The search covers 11 crystals of four elements, with the goal of a minimum direct gap of 4.783 eV within 0.200 eV. One candidate at a time is calculated with G0W0@PBE, run in VASP 6.6.1. The calculations start from structures that had previously been relaxed with r2SCAN. The following table lists the candidates together with their known mean atomic mass.

```
candidate,structure,mean atomic mass (u)
Ti2SiGeO8,Imm2,27
Cd2SiGeO6,R3,42
CsSnIBr2,P4/mmm,108
Mg2SiSnO6,Cm,29
Hf2GeSnO8,Cm,56
Sr2ZrHfO6,P4/mmm,54
Ga2In2AsP3,Pm,67
AlInSbAs,Pmm2,85
ZrSn2PbO6,Fm-3m,63
Sc2ZrPbO6,R32,48
CaZnC2O6,R-3,23
```

Earlier results for crystals of four elements show that those with a higher mean atomic mass mostly have a smaller minimum direct gap. This trend guides the choice of the next candidate.

1. We begin with Cd2SiGeO6, for which the calculation gives 3.796 eV.
2. Since the last result is too low, Mg2SiSnO6 is chosen next for its lower mean atomic mass of 29 u. The calculation gives 4.681 eV.

The result falls within the tolerance, so this crystal is the one sought, found after two runs.